For Zr3HfO8 (C2/m), which pressure gives a volume per atom of 10.9 Å³, within 0.1 Å³? I find out by running PBEsol calculations in SIESTA. I can only run the calculations at 0, 4, 8 and 16 GPa, so the answer must be picked from these settings.

I begin with 4 GPa, which yields 10.7 Å³. The current result is too low. I use the fact that pressure lowers the volume per atom to choose the side, and run 0 GPa. The result is 10.9 Å³. That is close enough to 10.9 Å³, and the search ends.